### BaTiO3 (P4mm): the pressure required for a prescribed mean nearest-neighbour distance

For BaTiO3 (P4mm), we searched for the pressure yielding a mean nearest-neighbour distance of 2.0833 Å within 0.0006 Å, with each run calculated at the PET-OMAD-S level in UPET. Runs can be carried out only at 0, 2, 4 and 8 GPa, with no intermediate settings.

A first calculation at 0 GPa gives a value of 2.0815 Å. With the first run placed at one end of the range of settings and its result too low, all remaining candidates lie on a single side. Among them, 4 GPa comes next, and it gives 2.0851 Å. According to a linear estimate from the last two runs, the target is reached at about 2.0 GPa. At 2 GPa, the closest available setting, we find 2.0830 Å. Since this is within the tolerance, the search is complete after three runs.